**Searching crystals that contain sulfur for a target band gap**

We search 8 crystals that contain sulfur for one with a band gap of 4.13 eV within 0.05 eV, calculating the band gap with G0W0@LDA in ABINIT for one candidate at a time. The calculations start from structures relaxed with PBE+D3(BJ).

The table collects the mean atomic mass of the candidates, which we know before starting.

| candidate | mean atomic mass (u) |
|---|---|
| GeS2 (P4_2/nmc) | 46 |
| ZrSnS4 (P-3m1) | 56 |
| Mo2TeS3 (P3m1) | 69 |
| MoS2 (R3m) | 53 |
| ZrSeS (P3m1) | 67 |
| SiS2 (I-42d) | 31 |
| ZrPtS4 (P3m1) | 69 |
| PtSnS4 (P3m1) | 74 |

We rely on earlier results for crystals that contain sulfur, in which a higher mean atomic mass mostly accompanies a smaller band gap, to select among the candidates.

Starting with ZrSnS4, we find a band gap of 1.63 eV.

The value falls short of the target, and we choose SiS2, whose mean atomic mass is lower at 31 u. It gives 4.10 eV.

This crystal is the one sought, and the search ends.